Here the aim was a volume per atom of 32.44 Å³, within 0.40 Å³, among 9 crystals that contain tellurium. Each candidate was calculated in turn at the PBE+D3(BJ) level in VASP 6.6.1.

Each candidate's mean atomic mass, known in advance, appears in the table below.

<table>
<tr><th>candidate</th><th>mean atomic mass (u)</th></tr>
<tr><td>ZrHf4TeSe9 (P3m1)</td><td>109.57</td></tr>
<tr><td>HgTe (P3_221)</td><td>164.09</td></tr>
<tr><td>Zr4TeSe6S (P3m1)</td><td>83.20</td></tr>
<tr><td>GaInTeSe2 (R3m)</td><td>94.02</td></tr>
<tr><td>Bi4Sb2Te9 (C2/m)</td><td>148.52</td></tr>
<tr><td>Ga2Bi2Te3 (R-3m)</td><td>134.32</td></tr>
<tr><td>NbWTe2SeS (P3m1)</td><td>107.16</td></tr>
<tr><td>PbBi4Te7 (P-3m1)</td><td>161.36</td></tr>
<tr><td>WMoTeSe3 (Pmc2_1)</td><td>107.38</td></tr>
</table>

Among crystals that contain tellurium, a higher mean atomic mass has mostly gone with a larger volume per atom in earlier results. The search was guided by this relation. The first candidate, Bi4Sb2Te9, gives a volume per atom of 32.92 Å³. Being too high, the value calls for a lower mean atomic mass. For ZrHf4TeSe9, with 109.57 u, the result is 24.62 Å³. The result falls short of the target. Moving to a higher mean atomic mass, we calculated Ga2Bi2Te3 (134.32 u) and obtained 28.03 Å³. With the results in hand and the search rule applied, the wanted crystal is expected to have a mean atomic mass between 134.32 u and 148.52 u. Among the candidates not yet tried, none lies in that range, and the search therefore ends here. The closest value was found for Bi4Sb2Te9, namely 32.92 Å³.